Target: an in-plane stress of 2.6 GPa (tolerance 0.3 GPa) for Al10WMo (P312), adjusted through the biaxial strain in the (10-10) plane. Method: SevenNet-l3i5, SevenNet 0.13.0. The computed settings are restricted to -2, -1, +1 and +2 %.

At -1 %, the first calculation yields -1.5 GPa.

The result is too low. The side of the next step is fixed by the fact that more stretching needs more tensile stress, and the run at +1 % gave 1.4 GPa.

The last two results, connected by a straight line, meet the target at about +1.8 %. At +2 %, the closest available setting, the result is 2.7 GPa.

With this result inside the tolerance, the search is complete. It required three runs.

All runs are summarized in the table below, in the sequence in which they were carried out.

| strain (%) | in-plane stress (GPa) |
|---|---|
| -1 | -1.5 |
| 1 | 1.4 |
| 2 | 2.7 |